Adjusting the share of Cu replaced by Co to obtain a chosen density for Cu (fcc)

The aim of this part is to find the share of Cu replaced by Co at which the density of Cu (fcc) reaches 9.00 g/cm³, to within 0.01 g/cm³, using PBE calculations in VASP 6.6.1. Only the settings 0, 25, 50, 75 and 100 % were available for the runs.

A first run was made at 0 % and gave 8.80 g/cm³. A value below the target was obtained in the first run, which used a setting at one end of the range. The search is therefore continued on the one remaining side, with 50 %. The result is 8.85 g/cm³. Since the last change moved the value the right way but not far enough, I went further to 75 %, where the result is 8.92 g/cm³. The last step went in the right direction but not far enough, so the next run was made further on at 100 %, which gives 9.00 g/cm³. This meets the target of 9.00 g/cm³ within the tolerance, which brought the search to an end.